At which biaxial strain in the (001) plane does the volume per atom of KF (rock salt) reach 20.70 Å³, within 0.04 Å³? This is answered by calculations with MACE-MPA-0 in MACE 0.3.16. Only the settings 0, +0.8, +1.6 and +2.4 % can be computed.

The search starts at 0 %. The result there is 19.94 Å³. Result so far: too low. Physical basis for the next step: stretching a crystal usually gives it more volume. Next setting: +0.8 %, giving 20.19 Å³. A linear estimate gives about +2.43 %. The next run uses the nearest available setting, +2.4 %, and yields 20.69 Å³. This is within the tolerance, so the search ends.